We ask at which pressure the density of Al2Au (antifluorite) reaches 8.0 g/cm³, within 0.1 g/cm³, and answer this with PBEsol calculations in GPAW. Calculations are available only at the following settings: 0, 5, 10 and 20 GPa.

The first run, at 0 GPa, gives 7.7 g/cm³.
The current value is too low, and the physics offers a clear guide here: pressure raises the density. Following this, the search turns to 10 GPa, where the value is 8.3 g/cm³.
The last two runs, joined by a straight line, point to roughly 5.0 GPa. At 5 GPa, the closest setting available, the value is 8.0 g/cm³.
That result is close enough to the target, so no further runs are needed. In total the search took three runs.